Adjusting the thickness of a film with (10-10) faces to give MgTe (wurtzite) a chosen electron affinity

Here I looked for the thickness of a film with (10-10) faces that gives MgTe (wurtzite) an electron affinity of 2.992 eV, allowing a deviation of 0.005 eV. All runs used r2SCAN in VASP. One thing to be aware of is that the setting cannot be varied freely. Runs are possible at 4, 7.9, 11.9 and 15.8 Å and at no other values.

A first run at 4 Å gives 2.563 eV. Starting at an extreme setting has a useful consequence here: the value was too low, so every remaining candidate lies on the same side. The next run used 11.9 Å and returned 2.992 eV. That is close enough to 2.992 eV, so no further runs were needed.